Sought: the shear strain between [1-100] and [11-20] at which Mg3Cd3SeS5 (P3m1) has a band gap of 1.64 eV, within 0.01 eV. Calculated with PBE+D3(BJ) in SIESTA. The crystal structures had been relaxed with PBE before these calculations. The available settings are limited to 0, +2.25, +4.5 and +6.75 %.

At 0 % the result is 1.79 eV. Because the first run, at the end of the range, already came out too high, the search moves to the remaining side and continues with +2.25 %: 1.75 eV. A linear estimate through the last two results gives about +8.4 %. Nearest available is +6.75 %: 1.64 eV. Result at +6.75 %: 1.64 eV. This meets the target of 1.64 eV.